At what biaxial strain in the (001) plane does TiCo3Ir3Mo (P-4m2) reach a density of 13.986 g/cm³, to within 0.020 g/cm³? To find out, we run PBE calculations in VASP at several settings. The settings available for a run are -1, 0, +1 and +2 %, and nothing in between.

Running at 0 % first, we obtain 14.132 g/cm³.

The result so far is too high. Since stretching a crystal usually lowers its density, the next run moves to +2 %, which gives 13.833 g/cm³.

Drawing a straight line through the last two points puts the target near +1.0 %. We run at +1 %, the closest setting we can use, and get 13.979 g/cm³.

The result falls within the tolerance, which completes the search.